### Search among crystals that contain zinc for a target volume per atom

The volume per atom of 12 crystals that contain zinc is calculated one candidate at a time, with mBEEF in VASP, until one reaches 8.54 Å³ within 0.40 Å³. For all candidates the mean atomic mass is known and listed below.

```
candidate     structure  mean atomic mass (u)
ZnAl2Te4          P-42m                  90.0
ZnAlPS              R3m                  38.8
ZnAlSbS             R3m                  61.5
ZnSiAs2           I-42d                  60.8
ZnGeP2            I-42d                  50.0
MgZnSe2           P-4m2                  61.9
ZnSiO3              R3c                  28.3
MgZnS2            I-42d                  38.5
ZnSe        zinc blende                  72.2
CdZnS2            P-4m2                  60.5
ZnCdTe2           P-4m2                 108.2
HfZnCu2Se4          I-4                  85.9
```

Among crystals that contain zinc, those with a higher mean atomic mass have mostly had a larger volume per atom in earlier results, and the search uses this.

ZnAlSbS is calculated first and gives 24.86 Å³.

This is too high, so the next candidate has a lower mean atomic mass: ZnSiO3, with 28.3 u. It gives 8.41 Å³.

The result is within the tolerance. This crystal is the one sought, found after two runs.